We calculate the minimum direct gap of 14 crystals that contain arsenic one by one with PBEsol+D3(BJ) in GPAW until one reaches 2.4 eV within 0.1 eV. These calculations start from structures that we relax beforehand with PBEsol.

Below, we list the mean atomic mass of each candidate, available before the search.

| candidate | structure | mean atomic mass (u) |
|---|---|---|
| Ga6SbAsP4 | Cm | 61.6 |
| Ga2AsP | P3m1 | 61.3 |
| ZnSiAs2 | I-42d | 60.8 |
| CaMg2BiAs | P3m1 | 74.5 |
| Al3AsP2 | P3m1 | 36.3 |
| NaLaMg4As4 | P2/m | 55.9 |
| Al3GaAs3P | Pm | 50.8 |
| BaCaAsI | Pmm2 | 94.8 |
| Al3Ga2InAs6 | Cm | 65.4 |
| Mg2SiSnAs4 | I-4 | 61.9 |
| Al3InAs4 | Cm | 61.9 |
| Cs3As2Cl9 | P-3m1 | 62.0 |
| Ga8SbAs6P | Pmm2 | 72.5 |
| CaMg2As2 | P-3m1 | 47.7 |

Among crystals that contain arsenic, a higher mean atomic mass mostly goes with a smaller minimum direct gap, according to earlier results. The search uses this to pick candidates. Our first calculation, for Ga8SbAs6P, yields a minimum direct gap of 0.4 eV. The result is too low, so we move to a crystal with a lower mean atomic mass: Al3AsP2, with 36.3 u. It gives 2.4 eV. This crystal meets the criterion, and the search closes.